So, for Zn2SiSnO6 (R3): which biaxial strain in the (11-20) plane brings its density to 6.13 g/cm³, to within 0.01 g/cm³? We'll work it out with PBEsol, using the unnamed code. Keep in mind that the choices are 0, +1.2, +2.4 and +3.6 %. We can't do a run at any other setting.

At 0 %, the result is 6.31 g/cm³. We know that stretching a crystal usually lowers its density. With the current value too high, the sensible next step is +1.2 %, and that gives 6.22 g/cm³. From a straight line through the last two runs, the target should be around +2.4 %. We run at +2.4 %, the nearest available setting, and get 6.13 g/cm³. This result meets the target within the tolerance, and with three runs made, we're finished.